### Tuning the strain normal to the plane of InAlSb2 (R3m) by biaxial strain in the (0001) plane

Target: a strain normal to the plane of 1.2 % for InAlSb2 (R3m), within 0.1 %. Calculations with PBEsol in VASP 6.6.1 search over biaxial strain in the (0001) plane. The search is limited to runs at -2, -1, +1 and +2 %.

Starting at +2 % gives −1.2 %. It is known that a crystal that is stretched in a plane usually gets thinner across it. With the current value too low, the next setting is +1 %, giving −0.6 %. A linear estimate from the last two runs puts the target near −2.0 %. The closest setting, −2 %, yields 1.2 %. The result lies within tolerance, and the search is complete after three runs.